In-plane stress of In3Ni2 (P-3m1) as a function of biaxial strain in the (0001) plane

Task: find the biaxial strain in the (0001) plane that brings the in-plane stress of In3Ni2 (P-3m1) to 2.0 GPa (tolerance 0.4 GPa). Method: PET-OMat-S, program: UPET. Only the following settings are available for calculation: -2, -1, +1 and +2 %.

At +2 %, the first run yields 3.3 GPa. With the value too high, the next setting is chosen on the side indicated by physics: more stretching needs more tensile stress. This gives +1 %, with the result 1.7 GPa. This meets the target 2.0 GPa within the tolerance. The search ends, having taken two runs. An exact value of 2.0 GPa corresponds, by interpolation, to about +1.19 %.